# Setting the density of LiSn2BiO6 (R3) by pressure

The aim is to find the pressure at which LiSn2BiO6 (R3) has a density of 7.59 g/cm³ within 0.02 g/cm³, using PBEsol calculations in VASP. Runs are available only at 0, 2, 4, 6 and 8 GPa.

The search starts at 0 GPa, where the value is 7.24 g/cm³. The result so far is too low. Since pressure raises the density, the next run uses 2 GPa, which gives 7.36 g/cm³. A straight line through the last two runs reaches the target at about 5.8 GPa. The nearest available setting, 6 GPa, gives 7.58 g/cm³. The result matches the target of 7.59 g/cm³ within the tolerance, so the search stops after three runs.